At which strain along [0001] under uniaxial stress does the uniaxial stress of CrSi2 (P6_422) come to 8.551 GPa, within 1.000 GPa? We answered this with LDA calculations in SIESTA. Only -2.4, -1.2, +1.2 and +2.4 % are available as settings for the runs.

The run at -2.4 % gives -10.778 GPa. The current result is too low. Because more stretching needs more tensile stress, the search moved to -1.2 %, which gave -5.129 GPa. The linear estimate is +1.7 %. The nearest setting we can use is +1.2 %. It gives 4.790 GPa. From a straight line through the last two results, the target lies at about +2.1 %. At +2.4 %, the closest setting, the value is 9.067 GPa. This lies within the tolerance, which ends the search after four runs.